# Locating the strain along [010] under uniaxial stress at which Sc5InN6 (P2/m) attains a given minimum optical phonon frequency

Using r2SCAN in the unnamed code, we determined the strain along [010] under uniaxial stress required for the minimum optical phonon frequency of Sc5InN6 (P2/m) to equal 129.9 cm⁻¹ within 0.6 cm⁻¹. Runs are available at -2, -1, 0, +1 and +2 % and at no other settings.

We began at 0 %, which yielded 128.6 cm⁻¹.

The value is too low, and one point alone does not indicate the direction of the trend. A second run at −2 % gave 133.8 cm⁻¹.

The results at −2 % and 0 % bracket the target. A run at the intermediate setting −1 % yielded 131.4 cm⁻¹.

No setting met the tolerance. The target of 129.9 cm⁻¹ lies between the results for −1 % and 0 %, which are neighbouring settings, but neither result is close enough. The nearer of the two is 0 %, with 128.6 cm⁻¹, and linear interpolation between them places the target at about −0.5 %.